Which of the 13 crystals of two elements has a density of states near the Fermi level of 0.459 states/eV per atom, within 0.010 states/eV per atom, is found by calculating candidates in turn with LDA+SOC in FLEUR. The structures used here are those relaxed with PBEsol. The following table lists the mean atomic mass of the candidates, which is known beforehand.

| candidate | structure | mean atomic mass (u) |
|---|---|---|
| CdPb | WC type | 159.8 |
| ZrRu | CsCl type | 96.1 |
| ZnAg | CsCl type | 86.6 |
| ZnPb | WC type | 136.3 |
| SnTe2 | CdI2 type | 124.6 |
| PtMo | Pmma | 145.5 |
| InAg | R-3m | 111.3 |
| MgAg | CsCl type | 66.1 |
| LiPb | WC type | 107.1 |
| InCu | R-3m | 89.2 |
| MgPb | WC type | 115.8 |
| TaW2 | CdI2 type | 182.9 |
| HgPb | WC type | 203.9 |

Earlier results for crystals of two elements show that those with a higher mean atomic mass mostly have a higher density of states near the Fermi level. This guides the choice of the next candidate.

The first candidate is ZrRu. Its density of states near the Fermi level comes out at 0.308 states/eV per atom. Too low, so a higher mean atomic mass is chosen: PtMo, at 145.5 u. Result: 0.742 states/eV per atom. From the last two results, a straight line places the target near a mean atomic mass of 113.3 u. Nearest among those left: InAg (111.3 u). Result: 0.371 states/eV per atom. A line through the last two points meets the target at a mean atomic mass of about 119.4 u. MgPb, with 115.8 u, lies closest and yields 0.465 states/eV per atom. The result is within the tolerance, so this is the crystal that was looked for.